For 10 crystals of four elements, the question is which one has a mean nearest-neighbour distance of 2.727 Å, give or take 0.040 Å. The mean nearest-neighbour distance of each candidate is calculated in turn with MACE-MPA-0 in MACE. Below, each candidate is shown with its mean atomic mass, which is available in advance.

```
candidate    structure  mean atomic mass (u)
AlInBiAs          P3m1                   106
TaNbAl2O8         C2/m                    38
ZrNbCrN3          P3m1                    46
SrZnTeSe           R3m                    90
Zn3HgTe2Se2         Pm                   101
Mg2In2HgBi          Pm                   115
SiGe3N4O2           P1                    33
BaSrHf2O6         Amm2                    68
MgCd2SnO4         Pmm2                    54
LaSc2AlO6        P-3m1                    35
```

Among crystals of four elements, a higher mean atomic mass has mostly gone with a larger mean nearest-neighbour distance in earlier results, and the search uses this as a guide.

A first calculation for LaSc2AlO6 yields a mean nearest-neighbour distance of 2.103 Å.

The result falls short of the target. Moving to a higher mean atomic mass, the next candidate is SrZnTeSe (90 u), which gives 2.903 Å.

A linear estimate from the last two results gives a mean atomic mass of about 78 u. With 68 u, BaSrHf2O6 is the closest of the remaining crystals, and it yields 2.213 Å.

The search closes here with no crystal found, after three runs. Expected range for mean atomic mass, from the results and the search rule: 68 u to 90 u. No candidate that is still untried lies within it. Closest result: 2.903 Å, for SrZnTeSe.